Calculations with PBE in VASP were used to determine the share of As replaced by P at which GaAs (zinc blende) attains a longitudinal speed of sound of 4.8 km/s, within 0.1 km/s. Only the settings 0, 25, 50, 75 and 100 % are accessible in the present set of runs.

Our initial setting of 100 % gives 6.1 km/s. 75 % was tried next, because the first run, made at the end of the range of settings, gave a value that was too high and left candidates on one side only. It gave 5.6 km/s.

At 25 %, the setting closest to the linear estimate of 35 %, the result is 5.0 km/s. Linear estimation from the last two results places the target near 8 %, so we ran 0 %, which yields 4.8 km/s. Since this result is within the tolerance, no further runs were needed. In total, the search took four runs.

For completeness, the table below gives every run described above in chronological order.

```
share replaced (%)  longitudinal speed of sound (km/s)
100                                                6.1
75                                                 5.6
25                                                 5.0
0                                                  4.8
```